**Crystals that contain barium: selection by minimum direct gap**

The minimum direct gap of 15 crystals that contain barium is calculated one by one with rSCAN (VASP 6.6.1) until one reaches 2.6 eV within 0.1 eV. Relaxation was done separately, with PBEsol. Table of candidates with mean atomic mass, known in advance:

\begin{tabular}{lrr}
\hline
candidate & structure & mean atomic mass (u) \\
\hline
Ba3In2O6 & I4/mmm & 67 \\
Ba2ZnAs2 & Ibam & 98 \\
BaSrTi2O6 & Fm-3m & 42 \\
Ba4GeTe4Se & R3m & 121 \\
Ba2ZrPbO6 & P4/mmm & 67 \\
BaSrHf2O6 & P4/mmm & 68 \\
Ba2ZrTiO6 & Fm-3m & 51 \\
Ba3Bi2O6 & I4/mmm & 84 \\
Ba3CaNb2O9 & P6\_3/mmc & 52 \\
BaSrO2 & P-6m2 & 64 \\
BaSrHf2O6 & Fm-3m & 68 \\
BaCO3 & Pnma & 39 \\
Ba2TaBiO6 & Pmm2 & 76 \\
BaZrTiSnO6 & F-43m & 49 \\
Ba3SrNb2O9 & P6\_3/mmc & 55 \\
\hline
\end{tabular}

Guide for the search: in earlier results for crystals that contain barium, minimum direct gap mostly falls as mean atomic mass rises, a higher mean atomic mass going with a smaller minimum direct gap.

Ba3SrNb2O9 first. Result 3.9 eV.

Above target, so higher mean atomic mass next: Ba2TaBiO6, mean atomic mass 76 u, gives 2.6 eV.

This crystal fits. No further candidates checked.